Screening crystals that contain bromine for a target static permittivity

There are 9 crystals that contain bromine. We need one with a static permittivity of 3.7 within 0.2. Each candidate is run separately with PBE+D3(BJ) in VASP. Minimum direct gap for each candidate, known from earlier calculations:

```
candidate  structure  minimum direct gap (eV)
MgZnBr4         P2/m                      3.4
Al2PBrCl2       P2/m                      1.9
BiSbBr6           C2                      2.3
CdGeBr6           R3                      1.4
HfCdBr6           R3                      2.9
Ca2BrCl3        P3m1                      5.3
BeBrCl          Ima2                      5.8
CsBr       CsCl type                      4.5
BeBrCl          Pbam                      6.0
```

The choice follows a trend seen in earlier results. For crystals that contain bromine, those with a larger minimum direct gap mostly have a lower static permittivity. Start: Al2PBrCl2, with a static permittivity of 5.7. Too high, so we look for a larger minimum direct gap. HfCdBr6 has 2.9 eV. It gives 9.2. HfCdBr6 breaks the rule of thumb. Its result is further from the target, so the minimum direct gap alone is not enough. The search continues. To lower the result, the next candidate needed a larger minimum direct gap. BeBrCl (Pbam), with 6.0 eV, gave 3.8. That matches the target of 3.7. This is the crystal sought.